Calculations with SevenNet-l3i5, run in SevenNet, are used here to find which of 10 crystals of space group P1 has a formation energy of −2.015 eV/atom, within a tolerance of 0.070 eV/atom, testing one candidate at a time.

Earlier calculations already provide the mean nearest-neighbour distance of each candidate, as listed below.

| candidate | mean nearest-neighbour distance (Å) |
|---|---|
| Si3GeN4O2 | 1.6899 |
| Al2GaInSbAs3 | 2.5378 |
| YSc2In2N5 | 2.2826 |
| Mg2Zn2Si4P5N3 | 2.0148 |
| Al2GaInSbP3 | 2.4399 |
| TaSbO5 | 1.9453 |
| ZnCu2GeTeSe3 | 2.4529 |
| Li4Al3GaO8 | 1.8404 |
| Al2GaInSbN3 | 2.0023 |
| Ga2In2SbN3 | 2.1002 |

Among crystals of space group P1, a larger mean nearest-neighbour distance has mostly gone together with a higher formation energy in earlier results, and the search makes use of this.

The calculation for Al2GaInSbP3, the first candidate, gives −0.362 eV/atom. The result is above the target. Turning to a crystal with a smaller mean nearest-neighbour distance, we pick TaSbO5 (1.9453 Å) and get −2.030 eV/atom. That result lies within the tolerance, which makes this crystal the one being sought. The search ends after two runs.